Which of 14 crystals of space group Ama2 has a longitudinal speed of sound of 7.19 km/s, within 0.07 km/s, is determined by calculating the longitudinal speed of sound for one candidate at a time with SevenNet-l3i5 in SevenNet.

Earlier calculations give the volume per atom of every candidate, as listed in the following table.

| candidate | volume per atom (Å³) |
|---|---|
| Zn2SiGeAs4 | 23.08 |
| MgAg2SnS4 | 24.63 |
| Ni2AuSn | 15.26 |
| BaTiSnPbO6 | 15.66 |
| Ag2HgSnS4 | 25.62 |
| GaCuHg2S4 | 22.77 |
| TaNbN2 | 11.03 |
| AuPd2Sn | 17.45 |
| CdCu2GeTe4 | 29.46 |
| CdCu2SnTe4 | 30.96 |
| Mn2FeSn | 13.98 |
| ZnCu2GeTe4 | 28.33 |
| Cu2HgSnTe4 | 31.04 |
| CdAg2SnS4 | 25.40 |

A trend is known from earlier results for crystals of space group Ama2: a larger volume per atom mostly goes with a lower longitudinal speed of sound. It is applied here to guide the choice.

Calculation of the first candidate, BaTiSnPbO6, yields 3.76 km/s. With the result too low, Mn2FeSn is calculated next, as its volume per atom of 13.98 Å³ is smaller. The value obtained is 4.96 km/s. A smaller volume per atom is sought because the last value is too low. The candidate TaNbN2 (11.03 Å³) is taken and gives 7.19 km/s. This result is close enough to 7.19 km/s, and the crystal is taken as the one sought. In total, three runs were made.